Among 12 crystals that contain tellurium, we search for one with a formation energy of −0.636 eV/atom within 0.030 eV/atom. Candidates are computed one by one using r2SCAN+rVV10 in VASP 6.6.1.

For each candidate, the mean nearest-neighbour distance from earlier calculations is shown below.

| candidate | structure | mean nearest-neighbour distance (Å) |
|---|---|---|
| Mo4Te3Se3S2 | P3m1 | 2.56 |
| Pb4Bi2Te2S5 | R-3m | 2.99 |
| Mo2TeSe3 | P3m1 | 2.57 |
| Zr2TeS3 | P3m1 | 2.64 |
| GeTe | Pnma | 2.84 |
| As2Te2Se | R-3m | 2.81 |
| W4TeSe4S3 | Pm | 2.47 |
| Sn4Te2Se3S3 | Pm | 2.69 |
| Cr2TeI2O | Pmm2 | 2.48 |
| ReMoTe2S2 | P3m1 | 2.51 |
| WMo3Te4Se3S | Pm | 2.56 |
| WMoTe3Se | P3m1 | 2.66 |

The choice of candidates relies on a trend from earlier results for crystals that contain tellurium: a larger mean nearest-neighbour distance mostly goes with a higher formation energy.

Starting with As2Te2Se yields −0.049 eV/atom. Next is Mo4Te3Se3S2, whose mean nearest-neighbour distance of 2.56 Å is smaller. Its result is −0.610 eV/atom. Since this agrees with the target of −0.636 eV/atom, the search ends with this crystal.